We seek the biaxial strain in the (100) plane at which the mean nearest-neighbour distance of RbLaIrO4 (I4mm) equals 2.161 Å to within 0.002 Å. The calculations use MACE-MPA-0 as implemented in MACE. Runs are limited to -1, 0, +1 and +2 %, and no intermediate settings are available.

At -1 %, the starting point, the result is 2.146 Å.

Physically, stretching a crystal usually moves its atoms apart. As the value so far is too low, the next run was made with 0 %, which yields 2.161 Å. The deviation from the target is now within the tolerance. In all, two runs were made.